The question addressed was at what share of Br replaced by Cl the density of Rb2InAgBr6 (Fm-3m) would be 3.97 g/cm³, with a tolerance of 0.04 g/cm³. It was answered by a series of revPBE+D3(BJ) calculations in CP2K. Only the settings 0, 16.7, 50, 83.3 and 100 % were accessible to the calculations.

The first run, at 16.7 %, gave 4.24 g/cm³.

The value was above the target. To establish the direction of change, a second run was made at 83.3 %, and it gave 3.68 g/cm³.

A linear estimate from the last two runs placed the target near 49 %. The run was made at the closest available setting, 50 %, and gave 3.98 g/cm³.

This value satisfied the tolerance set for the target, and the search finished after three runs in total.